The task here is to pick out, from 10 crystals of space group I-4m2 that contain nitrogen, one with an elastic constant C11 of 178.0 GPa to within 9.0 GPa. The elastic constant C11 is calculated one crystal after another, using PBEsol in VASP 6.6.1.

From earlier calculations, the volume per atom of each candidate is already known:

```
candidate  volume per atom (Å³)
YGa2N3                    13.33
Al2GaAs2N                 17.62
B3PN2                      7.60
Al2InAsN2                 15.62
Al3PN2                    13.17
Ga3P2N                    16.83
AlGa2PN2                  13.49
Ga3As2N                   18.33
Al2GaN3                   10.77
ScAl2N3                   11.67
```

For crystals of space group I-4m2 that contain nitrogen, previous results show the elastic constant C11 is mostly lower where the volume per atom is larger. We use this to pick the next candidate.

1. Candidate 1 is Al3PN2, with an elastic constant C11 of 271.4 GPa.
2. That's too high, so next is a crystal with a larger volume per atom: Ga3P2N, at 16.83 Å³. It gives 202.3 GPa.
3. A straight line through the last two results puts the target at a volume per atom of about 18.12 Å³. Among the remaining candidates, Ga3As2N comes nearest, at 18.33 Å³. It gives 164.3 GPa.
4. A linear estimate from the two most recent results suggests a volume per atom of approximately 17.79 Å³. The nearest remaining candidate is Al2GaAs2N, with 17.62 Å³, which yields 177.7 GPa.

This crystal fits the target of 178.0 GPa. The search ends here.